# Adjusting strain along [110] under uniaxial stress to reach a chosen maximum zone-centre phonon frequency without LO shift in ZrSiO4 (I4_1/amd)

This search looks for the strain along [110] under uniaxial stress at which ZrSiO4 (I4_1/amd) reaches a maximum zone-centre phonon frequency without LO shift of 974.3 cm⁻¹, within 0.5 cm⁻¹. I ran the calculations with PBE in VASP 6.6.1. The available settings are limited to -4.5, -3, -1.5 and 0 %, and I have no runs at any other value.

I started at 0 % and obtained 971.1 cm⁻¹. Because the first result was too low at the extreme setting, only one side of the range is left to search. I took -3 % next and obtained 977.9 cm⁻¹. The linear estimate from the two latest runs is -1.4 %. Taking the nearest setting, -1.5 %, I obtained 974.4 cm⁻¹. With 974.4 cm⁻¹ at -1.5 %, the target of 974.3 cm⁻¹ is met after three runs.